Among 10 films with (11-20) faces that contain oxygen, we look for an electron affinity of 3.817 eV, within 0.100 eV. Calculations with HSE06 in the unnamed plane-wave code test the candidates one after another. Earlier calculations give the band gap of each candidate. The table lists them.

| candidate | crystal structure | film | band gap (eV) |
|---|---|---|---|
| MgTiO3(11-20) | R3c | 5.1 Å | 5.048 |
| In2O3(11-20) | R-3c | 5.5 Å | 2.238 |
| SnPb3O6(11-20) | R-3 | 5.9 Å | 2.564 |
| SrTa2O6(11-20) | P-31m | 5.3 Å | 5.961 |
| GaBiTeO6(11-20) | P312 | 10.4 Å | 3.577 |
| Sc6TeO12(11-20) | R-3 | 9.2 Å | 4.659 |
| CoAs2O6(11-20) | P-31m | 7.2 Å | 3.436 |
| CuScO2(11-20) | R-3m | 6.4 Å | 3.580 |
| ZnSiO3(11-20) | R-3 | 7.1 Å | 4.704 |
| La2MgHfO6(11-20) | R-3 | 5.7 Å | 4.867 |

We can use a trend here. Earlier results for films with (11-20) faces that contain oxygen show that the electron affinity is mostly smaller where the band gap is larger. This points to the next candidate. For Sc6TeO12(11-20), the first candidate, the calculation gives 1.546 eV. The value is below the target. Next is SnPb3O6(11-20), with a smaller band gap of 2.564 eV. It gives 3.305 eV. Too low. We move to a smaller band gap and pick In2O3(11-20) (2.238 eV). The result is 5.165 eV. Summary of the search: three runs in total, and no crystal found. Judging by the results and the guiding rule, the wanted band gap lies between 2.238 eV and 2.564 eV. No untried candidate has a value in this interval. Nearest was SnPb3O6(11-20), with 3.305 eV.